Calculations with SevenNet-l3i5, run in SevenNet 0.13.0, are used to find the strain along [010] under uniaxial stress that gives GeSnO4 (Cmmm) a mean nearest-neighbour distance of 1.9550 Å within 0.0010 Å. Calculations are possible at -3, -1.5, 0, +1.5 and +3 % and at no other settings.

The first run, at +3 %, gives 1.9592 Å. The value obtained is too high. Physically, stretching a crystal usually moves its atoms apart. The search accordingly proceeds to 0 %, with a result of 1.9507 Å. From a straight line through the last two points, about +1.5 % is expected to meet the target. The nearest setting is +1.5 %, and it gives 1.9549 Å. The result lies within the tolerance of the target value, so the search is complete after three runs.